This memo reports a search for the pressure at which H11C16N3 (P-1) has a lattice parameter a of 8.264 Å, to within 0.020 Å. All runs use rVV10 in the unnamed code. Runs are available only at 0, 1, 2 and 3 GPa.

Run 1 was made at 0 GPa and gave 8.422 Å.

The value so far is too high. Since pressure usually shortens the lattice parameters, the next run moves to 2 GPa, which gives 8.174 Å.

From the last two points, a linear estimate places the target at about 1.3 GPa. The run at 1 GPa, the closest setting, returns 8.276 Å.

That is within tolerance of the target, so the search stops here.